The share of S replaced by Se is sought at which the volume per atom of Zn2CdHgS4 (Pm) comes to 22.7 Å³, to within 0.2 Å³. Runs use MACE-MPA-0+D3(BJ) with MACE. The entries for this crystal cover 0, 25, 50, 75 and 100 % and no other settings.

First run: 50 %, giving 24.1 Å³. This is too high, and one run does not show which way to go, so a second run is made at 25 %. It gives 23.2 Å³.

A linear estimate through the last two points gives about 11 %, so the next run is at 0 %. It yields 22.4 Å³. The search ends without a setting that satisfies the tolerance. The results for the neighbours 0 % and 25 % lie on either side of 22.7 Å³. The better of the two is 0 %, at 22.4 Å³. Linear interpolation between them suggests a setting of about 9 %.